We want to know at which share of Cu replaced by Ag the volume per atom of CuSbS2 (Pnma) comes to 21.6 Å³, allowing 0.1 Å³ either way. r2SCAN calculations in VASP will tell us. You can only run the calculation at the following settings: 0, 25, 50, 75 and 100 %.

At 0 %, the first calculation gives 20.9 Å³. With 50 %, the next run gives 22.4 Å³. This is the only direction left, because the first run used the last setting at one end of the range and its value was too low. A straight line through the last two runs reaches the target at about 23 %. The nearest available setting is 25 %, which gives 21.6 Å³. This is within the tolerance, so the search ends here.